We want the strain along [001] under uniaxial stress at which AlInP2 (P-4m2) has a volume per atom of 22.549 Å³, within 0.010 Å³. To find it, runs are made with PBEsol in VASP 6.6.1. A run may be requested at -3, -2, -1 and 0 %, but not at any other setting.

The first run, at -2 %, gives 22.612 Å³. The current value is too high. It is known that stretching a crystal usually gives it more volume, so the appropriate next step is -3 %, for which the value is 22.543 Å³. Since this is close enough to 22.549 Å³, the search ends at this point.